A target band gap among crystals that contain gallium

There are 10 crystals that contain gallium to choose from. We want a band gap of 2.431 eV, with a tolerance of 0.100 eV. Quantum ESPRESSO computes one candidate at a time with PBE. The structures used here come from a relaxation with PBEsol.

For every candidate, the mean atomic mass is already known. It is listed below.

```
candidate     structure  mean atomic mass (u)
LuGaAsP            Pmm2                 87.65
Y2Sc2GaInN6          C2                 44.69
Ga2Tl2TeSe2S       Fmm2                108.23
GaIn4As3P2          R3m                 81.57
TaGaP             P-62m                 93.88
Sc2GaN3              Pm                 33.61
GaInNi4Sn2         Pmmm                 82.09
ScAlGa2O6            R3                 30.74
Ga4Sb3As            R3m                 89.89
ScGaN2            P-3m1                 35.67
```

We limit the rule to crystals that contain gallium. For these, earlier results show that a higher mean atomic mass mostly means a smaller band gap. The next candidate is chosen accordingly.

1. We start with LuGaAsP. The result is 0.224 eV.
2. The value is too low. We choose Y2Sc2GaInN6, whose mean atomic mass is lower, at 44.69 u. It returns 1.222 eV.
3. The result lies below the target. So we move to a lower mean atomic mass. ScAlGa2O6, with 30.74 u, gives 4.042 eV.
4. The linear estimate from the last two results is a mean atomic mass of about 38.71 u. The closest remaining candidate is ScGaN2, with 35.67 u. Its result is 0.557 eV.
5. A linear estimate asks for a mean atomic mass of about 33.02 u. Of the remaining crystals, Sc2GaN3 is nearest, with 33.61 u. This gives 2.497 eV.

This crystal fits. The search is complete after five runs.